**Matching a wanted density within crystals of space group P6/mmm**

Which of these 12 crystals of space group P6/mmm has a density of 5.699 g/cm³, within 0.200 g/cm³? We calculate the density one candidate at a time with PBE in VASP 6.6.1. For all candidates the mean atomic mass is known in advance:

```
candidate  mean atomic mass (u)
Ga3As                     71.02
GaMo                      82.84
SrAl2O2                   34.72
Al4P                      27.78
Ga2GeO2                   48.81
Mo2Te                    106.50
Si2Br3                    59.18
Cs3LaF2                   95.94
Na2Sr2Te3                 86.29
RbNa3Te2                  68.27
RbP2                      49.14
W2Pb                     191.63
```

We can use what is known for crystals of space group P6/mmm. In earlier results, those with a higher mean atomic mass mostly had a higher density, so that is how we pick.

The first candidate is RbP2, and its density comes out as 2.977 g/cm³. That is too low, so the next pick has a higher mean atomic mass: GaMo, at 82.84 u. It gives 7.820 g/cm³. A straight line through the last two results puts the target at a mean atomic mass of about 68.08 u. The nearest remaining candidate is RbNa3Te2, at 68.27 u, and it gives 3.025 g/cm³. The linear estimate from the last two results is a mean atomic mass of about 76.40 u. Of those left, Ga3As is nearest at 71.02 u: 4.596 g/cm³. After four runs, the picture is this: the rule points to a mean atomic mass somewhere from 71.02 u to 82.84 u, and we have no untried candidate inside that range. The nearest result came from Ga3As, with 4.596 g/cm³.